We sought, among 16 crystals with the bcc structure, a crystal with a density of states near the Fermi level of 0.96 states/eV per atom, within 0.06 states/eV per atom. The density of states near the Fermi level was calculated for one candidate at a time with LDA in GPAW 26.7.0. For reference, the values of volume per atom obtained in earlier calculations are summarised below for all candidates.

| candidate | volume per atom (Å³) |
|---|---|
| Ni | 10.037 |
| Cr | 10.858 |
| V | 12.601 |
| Ru | 13.448 |
| Nb | 17.046 |
| In | 24.520 |
| W | 15.358 |
| Mo | 14.983 |
| Cu | 11.029 |
| Tl | 27.017 |
| Pt | 14.866 |
| Ir | 14.253 |
| Ag | 16.082 |
| Fe | 10.480 |
| Pb | 28.625 |
| Au | 16.885 |

The choice of the next candidate draws on earlier results for crystals with the bcc structure, in which a larger volume per atom was mostly accompanied by a lower density of states near the Fermi level. We began with Au, obtaining a density of states near the Fermi level of 0.28 states/eV per atom. Being below the target, this result points to a smaller volume per atom. Cu, with 11.029 Å³, was therefore calculated next and gives 0.30 states/eV per atom. Since the result is too low, a candidate with a smaller volume per atom was selected, namely Ni (10.037 Å³), which gives 1.83 states/eV per atom. The value lies above the target. The next candidate, Cr, has a larger volume per atom of 10.858 Å³ and yields 0.68 states/eV per atom. This is too low, so a crystal with a smaller volume per atom was chosen next: Fe, with a volume per atom of 10.480 Å³. It gives 0.98 states/eV per atom. Its value matches the target of 0.96 states/eV per atom within the tolerance, so this is the crystal being looked for.